The target is a surface energy of 2.95 J/m², within 0.03 J/m². There are 11 films that contain iron to choose from. Each is calculated in turn with PBEsol in VASP. We start from known values of the mean nearest-neighbour distance. Earlier calculations give them for all candidates, as listed below.

| candidate | crystal structure | film | mean nearest-neighbour distance (Å) |
|---|---|---|---|
| Fe3NiB2(110) | Fmm2 | 7.2 Å | 2.03 |
| Fe2Co(100) | Fmmm | 7.0 Å | 2.36 |
| Fe2C(001) | Pnnm | 5.6 Å | 1.87 |
| FeNi4Pd2(100) | C2/m | 4.2 Å | 2.44 |
| FeCo(010) | Cmmm | 15.9 Å | 2.39 |
| FeNi2Pt(110) | Imma | 8.5 Å | 2.48 |
| GaFe3(110) | Fm-3m | 4.0 Å | 2.39 |
| TiFe(110) | CsCl type | 8.2 Å | 2.46 |
| FeNi(110) | P4/mmm | 5.3 Å | 2.44 |
| FeCoNiPt(110) | Pmm2 | 6.3 Å | 2.47 |
| Fe3Ni2Pt(100) | C2/m | 11.5 Å | 2.45 |

Among films that contain iron, a larger mean nearest-neighbour distance mostly goes with a lower surface energy. This follows from earlier results and guides the search. First, FeCoNiPt(110) is calculated. The result is 2.11 J/m². Since the value is too low, we move to a smaller mean nearest-neighbour distance. The candidate is Fe3NiB2(110) (2.03 Å), which gives 2.87 J/m². The value falls short of the target. Fe2C(001), whose mean nearest-neighbour distance is smaller at 1.87 Å, is calculated next. It gives 2.96 J/m². This crystal meets the target. The search took three runs.